Which of 13 crystals of space group Cm comes to a band gap of 0.85 eV, within 0.20 eV? Calculations with PBE in GPAW with local orbitals, made one candidate at a time, answer this. I took the structures from an earlier relaxation with PBEsol.

Below, each candidate is listed with its mean atomic mass, which is already known.

| candidate | mean atomic mass (u) |
|---|---|
| Ga3AsP2 | 57.7 |
| Sc2TiSiO7 | 25.3 |
| Al3GaO6 | 24.7 |
| Zn4TeSe3 | 78.3 |
| In4I2BrCl | 103.6 |
| AlGa2InO6 | 37.7 |
| Si11Sn | 35.6 |
| Al3Ga2As2P3 | 46.3 |
| AlGaO3 | 28.9 |
| ZrHfTi2Si8 | 49.2 |
| In4Sb3P | 106.9 |
| ScGa2InO6 | 39.5 |
| Si3GeC2 | 30.2 |

The choice was guided by earlier results for crystals of space group Cm, in which a higher mean atomic mass mostly came with a smaller band gap.

A first calculation for Al3Ga2As2P3 gave 1.48 eV.

With the result too high, a higher mean atomic mass was called for, and Ga3AsP2 (57.7 u) came next, giving 1.36 eV.

I estimated the required mean atomic mass at about 106.2 u with a straight line through the last two points. In4Sb3P, at 106.9 u, was the closest match left and gave 0.00 eV.

A straight line through the last two results put the target at a mean atomic mass of about 76.2 u. Of the remaining candidates, Zn4TeSe3 came nearest (78.3 u) and gave 0.96 eV.

With this result inside the tolerance, this crystal is the one sought, found after four runs.